The aim was to find the biaxial strain in its plane at which the mean nearest-neighbour distance of MgSnSeS (single layer) reached 2.5505 Å, within 0.0020 Å. This was determined by calculations with PBEsol in GPAW. The runs were restricted to the following settings: 0, +0.75, +1.5 and +2.25 %.

The search began at 0 %, where the calculation gave 2.5383 Å.

It was known that stretching a crystal usually moves its atoms apart. As the value was too low, +0.75 % was chosen next, and it gave 2.5497 Å.

With this value inside the tolerance, the search was complete after two runs.